# Selection by formation energy among crystals of space group R3m that contain phosphorus

This section searches 9 crystals of space group R3m that contain phosphorus for one whose formation energy is -0.628 eV/atom, within 0.020 eV/atom. Each candidate is calculated separately with PBE in Quantum ESPRESSO 7.5.

The following table gives the known mean atomic mass of every candidate.

```
candidate	mean atomic mass (u)
Al8AsP7	31.72
In2SbP	95.59
ZnGeAsP	60.98
In7As5P2	88.59
ZnPbAsP	94.62
V2MnCoP2	46.28
ZnSnAsP	72.50
AlIn4As3P2	77.30
AlIn4As4P	81.69
```

Among crystals of space group R3m that contain phosphorus, earlier calculations indicate that those with a higher mean atomic mass generally also have a higher formation energy, and the selection was made on this basis.

1. The first candidate is ZnGeAsP, with a calculated formation energy of -0.075 eV/atom.
2. To lower the result, a candidate with a lower mean atomic mass is selected: Al8AsP7 (31.72 u), giving -0.614 eV/atom.

As the result lies within the tolerance, the search ended with this crystal.